Target: a lattice parameter a of 3.93 Å for LaIO (P4/nmm), within 0.01 Å, reached by adjusting the share of La replaced by Y. Method: vdW-DF-cx, in SIESTA. The possible settings for a run are limited to 0, 25, 50, 75 and 100 %, so the answer has to be found among these values.

We begin at 50 %, which yields 4.04 Å. The value is too high so far. To learn how it responds, the next run is at 0 %, giving 4.15 Å.

From the last two results a linear estimate of 100 % follows. The nearest available setting to this is 100 %, which gives 3.91 Å. Between 50 % and 100 % the value crosses the target. Trying 75 %, a setting in that interval, gives 3.97 Å. The target of 3.93 Å lies between the results for 75 % and 100 %, which are neighbouring settings, but neither result is within the tolerance. The closest is 100 %, with 3.91 Å. A straight line between the two results reaches the target at about 92 %.

For reference, every run from the steps above is collected here in the order it was made.

| share replaced (%) | a (Å) |
|---|---|
| 50 | 4.04 |
| 0 | 4.15 |
| 100 | 3.91 |
| 75 | 3.97 |